We ask what biaxial strain in the (0001) plane brings the band gap of Al3GaO6 (R3) to 4.388 eV, allowing a deviation of 0.030 eV. The answer is sought through calculations with PBE in VASP. It should be kept in mind that the available settings are restricted to 0, +0.8, +1.6 and +2.4 %, and no calculation can be performed between or beyond them.

Starting at +1.6 %, one obtains 4.186 eV.

As the result is too low and one run is not enough to tell the direction, we try 0 % next, which gives 4.526 eV.

A linear estimate from the last two results places the target at about +0.65 %, so the next run is made at +0.8 %, the closest setting available, and gives 4.369 eV.

That is close enough to 4.388 eV, so no further run is needed.

Taken together, the runs form the sequence set out in the following table.

| strain (%) | band gap (eV) |
|---|---|
| 1.6 | 4.186 |
| 0 | 4.526 |
| 0.8 | 4.369 |